It was to be determined which of 11 crystals of four elements has a bulk modulus of 60.94 GPa within 5.00 GPa. Candidates were calculated one after the other using UPET at the PET-OMAD-S+D3(BJ) level. For each candidate, the formation energy was determined in earlier calculations. These values are listed in the following table.

```
candidate    structure  formation energy (eV/atom)
AlIn2AsP2         P3m1                     -0.2145
In6Sb2AsP3        P31m                     -0.0557
MgZn2SeS2        I-4m2                     -0.9800
BiSb5Te6Se3         Cm                     -0.2001
Al4GaInN6           R3                     -1.1285
Al2In5SbAs6       Imm2                     -0.1503
YAlGa2N4            Pm                     -1.0468
Mg6P3BrCl2         R32                     -0.9036
Mg2Cd2TeS3         R3m                     -0.9384
Al4GaInN6           Cm                     -1.1220
Mo4TeSe4S3          Cm                     -0.7783
```

Earlier results for crystals of four elements show that those with a higher formation energy mostly have a lower bulk modulus. This is used to guide the choice of candidates.

A first calculation for AlIn2AsP2 gave 70.70 GPa. A result above the target was obtained, so Al2In5SbAs6 was selected, having a higher formation energy of -0.1503 eV/atom. The calculation gave 59.90 GPa. This crystal meets the tolerance and is recorded as the result of the search, which required two runs.